Finding the biaxial strain in the (0001) plane that gives Al2Cu (P-3m1) a desired in-plane stress

To find out which biaxial strain in the (0001) plane gives Al2Cu (P-3m1) an in-plane stress of 4.39 GPa, within 0.50 GPa, we carry out a series of EAM calculations in LAMMPS. Calculations are available only at the following settings: -2, -1, +1 and +2 %.

A first calculation at -1 % yields -2.94 GPa. With the result too low, we can rely on a simple physical fact: more stretching needs more tensile stress. The setting that this suggests next is +2 %, and it gives 4.42 GPa. The result lies within the tolerance of the target value, so no further runs are needed. For reference, an interpolation between the runs gives about +1.99 % for exactly 4.39 GPa.